We search 15 crystals that contain molybdenum for one with a volume per atom of 18.9 Å³ to within 0.3 Å³, running PBE+D3(BJ) calculations in GPAW one candidate at a time.

The table below gives the known mean atomic mass of each candidate.

```
candidate   structure  mean atomic mass (u)
W3MoSe12           P4                   100
MoSe2       CdI2 type                    85
TiWMo2Se8          Pm                    88
MoSiN2F4         Amm2                    29
NbMo3SeS7        P3m1                    57
Mo2TeSe3           Cm                    93
TiMoTe4        P2_1/m                   109
PtMoTeSe3        P3m1                   109
Mo2TeS3          P3m1                    69
ZrNbMo4S12         Cm                    53
ReMo3Se2S6       P3m1                    69
Mo4Te7S            Pm                   109
Mo2TeS3        P2_1/m                    69
W2Mo2Te5S3         Pm                   108
WMoTe4         Pmn2_1                   132
```

We let earlier results for crystals that contain molybdenum guide the choice. In those, the ones with a higher mean atomic mass mostly have a larger volume per atom.

1. The first candidate is MoSe2, with a volume per atom of 19.5 Å³.
2. With the result above the target, the next choice is Mo2TeS3 (P3m1), which has a lower mean atomic mass of 69 u. Its result is 18.7 Å³.

That meets the target of 18.9 Å³, and this crystal is the one we were after.